At what thickness of a film with (100) faces does IrO2 (P4_2/mnm) reach a surface energy of 1.701 J/m², within 0.007 J/m²? Calculations with MACE-MPA-0 in MACE 0.3.16 can answer that, as follows. Runs can be set up at 4.5, 6.8, 9.1 and 11.4 Å, but not at any setting other than these.

I started at 9.1 Å, which gives 1.730 J/m². The value is above the target. With only one point the direction is unknown, so I tried 4.5 Å next, which gives 1.619 J/m². Going between 4.5 Å and 9.1 Å, where the target must lie, the run at 6.8 Å gives 1.701 J/m². That counts as a match for the target, and the search is finished after three runs.

The full list of runs, in the order they were carried out, is below.

| thickness (Å) | surface energy (J/m²) |
|---|---|
| 9.1 | 1.730 |
| 4.5 | 1.619 |
| 6.8 | 1.701 |